# Selecting from films with (11-20) faces that contain selenium by ionisation energy

Which of 10 films with (11-20) faces that contain selenium has an ionisation energy of 5.81 eV, within 0.03 eV? To answer this, we calculate the ionisation energy with r2SCAN in VASP, one candidate at a time.

We begin with what is already known. Earlier calculations provide the band gap for every candidate, and these values are collected here.

```
candidate	crystal structure	film	band gap (eV)
AlCdAsSe(11-20)	R3m	6.2 Å	1.4
Cd2SeS(11-20)	R-3m	3.9 Å	1.3
CdSe(11-20)	wurtzite	8.6 Å	2.0
ZnCd2TeSe2(11-20)	P3m1	6.6 Å	1.9
Hg2TeSe(11-20)	R3m	6.9 Å	0.9
ZnCdSe2(11-20)	P3m1	8.3 Å	2.2
MgSnPbSe3(11-20)	P3m1	6.2 Å	0.6
HgSe(11-20)	wurtzite	4.4 Å	1.7
Zn2Cd3Se2S3(11-20)	R3m	8.1 Å	2.1
MgZn4SeS4(11-20)	R3m	7.7 Å	3.0
```

In earlier results for films with (11-20) faces that contain selenium, the band gap and the ionisation energy have mostly risen together, so that a larger band gap usually means a higher ionisation energy. We follow this pattern when choosing the next candidate.

The search starts with Hg2TeSe(11-20), which gives 5.28 eV. Below the target: a larger band gap is needed, and HgSe(11-20), at 1.7 eV, gives 5.67 eV. A linear estimate from the two most recent results suggests a band gap of roughly 2.0 eV. The closest candidate left is CdSe(11-20), at 2.0 eV, which yields 6.12 eV. A straight line through the last two results puts the target at a band gap of about 1.8 eV. Of the remaining candidates, ZnCd2TeSe2(11-20) comes nearest, with 1.9 eV, and gives 5.74 eV. After four runs, it is worth taking stock. The rule behind the search, together with the values computed so far, places the wanted band gap between 1.9 eV and 2.0 eV. None of the candidates left to try has a value in that interval, so the search stops at this point. Of the crystals computed, ZnCd2TeSe2(11-20) came closest, at 5.74 eV.